Calculations with PBEsol in GPAW were used to find the biaxial strain in its plane at which InS (single layer) attains an electron affinity of 4.41 eV, within 0.02 eV. Results can be obtained at -1.5, -0.75, 0, +0.75 and +1.5 %, and at no other settings.

The calculation at 0 %, the first of the series, gave 4.48 eV. The result exceeds the target. Since one run cannot indicate the direction, a further run was made at +0.75 %, which yielded 4.56 eV.

According to a straight line through the two latest results, the target lies at about -0.66 %. At -0.75 %, the nearest possible setting, 4.40 eV was obtained. The value agrees with the target of 4.41 eV within the tolerance, and the search was therefore stopped after three runs.